## Finding the pressure that gives ZnSe (zinc blende) a chosen lattice parameter a

The aim is to find the pressure at which the lattice parameter a of ZnSe (zinc blende) reaches 5.588 Å, within 0.005 Å. Calculations with PBEsol in VASP answer this. The calculations are available only at the following settings: 0, 1, 2 and 4 GPa.

The search begins at 0 GPa, which gives 5.638 Å. The last result was too high. The correction follows from the fact that pressure usually shortens the lattice parameters. The next run was made at 2 GPa. This gave 5.585 Å.

With this result, the target of 5.588 Å is met within the tolerance. The search is complete. The setting for exactly 5.588 Å, interpolated between the runs, is about 1.89 GPa.